At what share of Ta replaced by Fe does Ta (bcc) reach a longitudinal speed of sound of 4.796 km/s, within 0.030 km/s? I addressed this with a series of r2SCAN calculations in GPAW. Calculations can be carried out only at the following settings: 0, 25, 50 and 75 %.

The first run, at 25 %, gave 4.449 km/s.

The result is too low, but one point cannot show the direction of change, so I added a run at 50 %. This gave 4.817 km/s.

The result agrees with the target within the tolerance, and the search was complete after two runs.